The goal is a lattice parameter a of 2.830 Å for MnNi (CsCl type), give or take 0.004 Å. The question is what pressure gets there. We use PBEsol calculations in VASP to find out. Runs were possible at a fixed set of settings only. These were 0, 4, 8 and 16 GPa.

A first calculation at 0 GPa gives 2.869 Å. The current value is too high. Here the physics helps, since pressure usually shortens the lattice parameters. The next setting is therefore 8 GPa. It gives 2.831 Å. That is within the tolerance, and the search ends.